The aim is to find, among 9 films with (11-20) faces, a crystal whose ionisation energy is 5.19 eV within 0.09 eV. Each candidate is calculated in turn with LDA in SIESTA. Before these calculations, all structures had been relaxed with HSE06. The following values of band gap for the candidates come from earlier calculations.

| candidate | crystal structure | film | band gap (eV) |
|---|---|---|---|
| Mg3N2(11-20) | R-3c | 8.1 Å | 0.572 |
| ZnInAsSe(11-20) | R3m | 4.2 Å | 2.077 |
| RbGaSbH(11-20) | P3m1 | 10.9 Å | 1.410 |
| ZnInAsTe(11-20) | R3m | 8.6 Å | 1.102 |
| MgSnPbSe3(11-20) | P3m1 | 4.1 Å | 1.776 |
| BaMg2As2(11-20) | P-3m1 | 6.7 Å | 0.594 |
| ZnHgS2(11-20) | R3m | 4.0 Å | 2.202 |
| Zn2Cd2SeS3(11-20) | R3m | 6.0 Å | 1.995 |
| CuScO2(11-20) | R-3m | 4.8 Å | 2.094 |

Earlier results for films with (11-20) faces link band gap and ionisation energy: where the band gap is larger, the ionisation energy is mostly higher. This rule guides the search.

The search starts with ZnHgS2(11-20), which gives 6.14 eV.

Too high, so the search moves to a smaller band gap. RbGaSbH(11-20), at 1.410 eV, gives 3.91 eV.

By a straight line through the last two results, the target lies at a band gap of roughly 1.865 eV. Next is MgSnPbSe3(11-20) (1.776 eV), with a result of 5.13 eV.

Its result matches the target of 5.19 eV within the tolerance, and the search stops after three runs.